## Selection from mercury-doped crystals by maximum gap near the Fermi level

Among 13 mercury-doped crystals, a maximum gap near the Fermi level of 1.554 eV (tolerance 0.090 eV) is sought. Each candidate is calculated in turn with r2SCAN using the unnamed code.

Previously calculated change in volume per atom for each candidate:

```
candidate,crystal structure,defect,change in volume (%)
CdP2,Pna2_1,"Hg-doped, cell of 24 atoms",-0.155
Ga3InCu4O8,P2/m,"Hg-doped, cell of 32 atoms",2.492
ZnS,P6_3mc,"Hg-doped, cell of 48 atoms",1.210
ZnAg2I4,Pmn2_1,"Hg-doped, cell of 28 atoms",1.230
MgZn2CdS4,P3m1,"Hg-doped, cell of 32 atoms",0.124
AlGa3O6,R3,"Hg-doped, cell of 40 atoms",2.685
InAg2BiS4,Pmn2_1,"Hg-doped, cell of 32 atoms",1.122
GaAlP2,P3m1,"Hg-doped, cell of 36 atoms",1.003
Li2ZrTeO6,R3,"Hg-doped, cell of 40 atoms",4.363
Zn2Cd2SeS3,R3m,"Hg-doped, cell of 48 atoms",0.100
InAgS2,Fdd2,"Hg-doped, −1% biaxial strain in the (110) plane, cell of 32 atoms",1.210
InP,wurtzite,"Hg-doped, cell of 48 atoms",-0.141
NbAlO4,Pbcn,"Hg-doped, cell of 48 atoms",2.967
```

Among mercury-doped crystals, a larger change in volume per atom mostly goes with a larger maximum gap near the Fermi level, according to earlier results. The search uses this.

The first candidate is Hg-doped MgZn2CdS4, with a calculated maximum gap near the Fermi level of 1.961 eV. Since the value is above the target, a candidate with a smaller change in volume per atom follows: Hg-doped CdP2, at -0.155 %. Result: 1.593 eV. It matches the target of 1.554 eV. Search complete after two runs.